Adjustment of thickness of a film with (001) faces for a prescribed band gap of TiO2 (I4_1/amd)

The thickness of a film with (001) faces at which the band gap of TiO2 (I4_1/amd) comes to 1.42 eV, within 0.02 eV, is sought. Calculations were performed with PBEsol in Quantum ESPRESSO. No settings other than 4.8, 7.2, 9.6 and 12 Å were considered in the calculations.

The first run, at 7.2 Å, gives 1.59 eV. This is too high, and the direction cannot be told from one run, so a second run is made at 4.8 Å, giving 1.84 eV.

Since the last step was in the wrong direction, the next run is made at 9.6 Å, on the opposite side. It yields 1.48 eV. The last step was in the right direction but insufficient, so the search is continued at 12 Å, where 1.42 eV is obtained. The target 1.42 eV is thereby reached within the tolerance, and no further runs were made.

All runs described above are listed in the table below, in the order in which they were carried out.

```json
[
  {"thickness (Å)": 7.2, "band gap (eV)": 1.59},
  {"thickness (Å)": 4.8, "band gap (eV)": 1.84},
  {"thickness (Å)": 9.6, "band gap (eV)": 1.48},
  {"thickness (Å)": 12, "band gap (eV)": 1.42}
]
```